Searching crystals that contain phosphorus for a given c-axis lattice thermal conductivity at 300 K

Task: among 10 crystals that contain phosphorus, find one with a c-axis lattice thermal conductivity at 300 K of 25 W/(m K), within 1 W/(m K). The c-axis lattice thermal conductivity at 300 K is calculated one candidate at a time with PET-OMat-S in UPET.

For each candidate, earlier calculations have already given the transverse speed of sound:

```json
[
  {"candidate": "Al4As3P (R3m)", "transverse speed of sound (km/s)": 3.519},
  {"candidate": "AlGa2AsP2 (I-4m2)", "transverse speed of sound (km/s)": 3.407},
  {"candidate": "CdPbP2 (I-42d)", "transverse speed of sound (km/s)": 1.928},
  {"candidate": "In5SbAs3P (R3m)", "transverse speed of sound (km/s)": 2.123},
  {"candidate": "AlGa2As2P (I-4m2)", "transverse speed of sound (km/s)": 3.120},
  {"candidate": "In2AsP (P3m1)", "transverse speed of sound (km/s)": 2.356},
  {"candidate": "GaBPN (P3m1)", "transverse speed of sound (km/s)": 5.119},
  {"candidate": "In3AsP2 (I-4m2)", "transverse speed of sound (km/s)": 2.449},
  {"candidate": "AlGa2Sb2P (P3m1)", "transverse speed of sound (km/s)": 2.647},
  {"candidate": "Al2InAsP2 (P3m1)", "transverse speed of sound (km/s)": 3.234}
]
```

Among crystals that contain phosphorus, those with a higher transverse speed of sound mostly have a higher c-axis lattice thermal conductivity at 300 K, according to earlier results. The choice follows that.

First up: GaBPN. Result: 73 W/(m K). Too high. A crystal with a lower transverse speed of sound comes next: AlGa2Sb2P, at 2.647 km/s. It gives 14 W/(m K). The last two points suggest, on a straight line, a transverse speed of sound of about 3.108 km/s. With 3.120 km/s, AlGa2As2P is the closest remaining choice, giving 25 W/(m K). This is the crystal that was looked for.